**Matching a target density within crystals of space group I-4m2 that contain sulfur**

Question: which of 8 crystals of space group I-4m2 that contain sulfur reaches a density of 4.555 g/cm³, within 0.100 g/cm³? I answer it one calculation at a time, with SevenNet-l3i5+D3(BJ) in SevenNet 0.13.0. Known mean atomic mass for all candidates:

```
candidate,mean atomic mass (u)
Zn7Se2S5,55.4
Cd4PbSeS4,86.4
Hg7Se2S5,123.0
Zn5TeSe2S2,67.7
Mg7Se2S5,34.9
Mg5TeS4,37.7
Mg3Se2S,43.8
Mg2CdHg2S5,72.2
```

I rely on a trend seen in earlier results for crystals of space group I-4m2 that contain sulfur: a higher mean atomic mass usually means a higher density.

First candidate: Mg2CdHg2S5. Result: 4.930 g/cm³. Too high. Moving to a lower mean atomic mass, the next choice is Zn5TeSe2S2 (67.7 u), which yields 5.008 g/cm³. Against expectation, Zn5TeSe2S2 ends up further from the target. Other things besides the mean atomic mass matter. I carry on. Since the value is above the target, Zn7Se2S5 follows, with its lower mean atomic mass of 55.4 u. It gives 4.509 g/cm³. This crystal meets the target. Done after three runs.